Here is the search for an elastic constant C12 of 128.1 GPa, within 2.0 GPa, among 8 crystals with the half-Heusler structure. Each candidate was calculated in turn with PBEsol in VASP 6.6.1.

For each candidate, the mean nearest-neighbour distance is known from previous calculations:

| candidate | mean nearest-neighbour distance (Å) |
|---|---|
| NbCoGe | 2.44 |
| MgAuSn | 2.78 |
| AlGaAu | 2.61 |
| HfAlAu | 2.69 |
| TaRuAs | 2.56 |
| HfGaAu | 2.68 |
| VNiAs | 2.40 |
| HfInAu | 2.76 |

Among crystals with the half-Heusler structure, a larger mean nearest-neighbour distance has mostly gone with a lower elastic constant C12 in earlier results. That steered which candidate I picked next. I started with AlGaAu, which gave 93.5 GPa. To bring the value up, I chose NbCoGe, with a smaller mean nearest-neighbour distance of 2.44 Å, and it gave 127.5 GPa. That puts it within the tolerance, so I stopped the search with this crystal.